Calculations with PET-OMAD-S, run in UPET, are used to find the biaxial strain in the (010) plane that brings the mean nearest-neighbour distance of SiSn (Cm) to 2.4885 Å, allowing 0.0020 Å either way. Any answer has to come from a short list, since runs are available at -2, -1, 0, +1 and +2 % and nowhere in between.

The opening run is made at 0 % and returns 2.5114 Å.

Because stretching a crystal usually moves its atoms apart, a value that is too high points towards -2 %. Running that setting yields 2.4889 Å. Close enough to the target of 2.4885 Å, that result ends the search.